# Selecting from films that contain indium by surface energy

This search goes through 12 films that contain indium to find a surface energy of 0.476 J/m², within 0.020 J/m². One candidate is calculated at a time, using PET-OMat-S in UPET. Previous calculations provide the mean nearest-neighbour distance for all candidates:

```
candidate	crystal structure	film	mean nearest-neighbour distance (Å)
InB3Sb2P2(11-20)	R3m	5.6 Å	2.12
In3SbP2(010)	Imm2	6.5 Å	2.62
In4Au(110)	Ccce	5.6 Å	2.84
Al2In3SbAs4(010)	Cm	6.4 Å	2.57
InAuTeSe(11-20)	R3m	6.8 Å	2.62
In5Sb2AsP2(010)	Cm	8.7 Å	2.64
In4SbAsP2(010)	Cm	10.7 Å	2.62
InSb(001)	Pa-3	4.0 Å	2.84
InI(001)	Cmcm	7.0 Å	3.20
AlGa2In2As5(11-20)	R3m	8.2 Å	2.51
InHg(11-20)	R-3m	11.1 Å	3.08
AlIn2SbAs2(010)	Imm2	4.3 Å	2.59
```

For films that contain indium, earlier results show that the surface energy is mostly lower where the mean nearest-neighbour distance is larger. This helps in choosing which candidate to try.

1. For a start, InB3Sb2P2(11-20) is taken. Its surface energy is 0.690 J/m².
2. Since the value is too high, AlGa2In2As5(11-20) is chosen next for its larger mean nearest-neighbour distance, 2.51 Å. It gives 0.486 J/m².

The result meets the target value 0.476 J/m². This crystal is the one sought, found after two runs.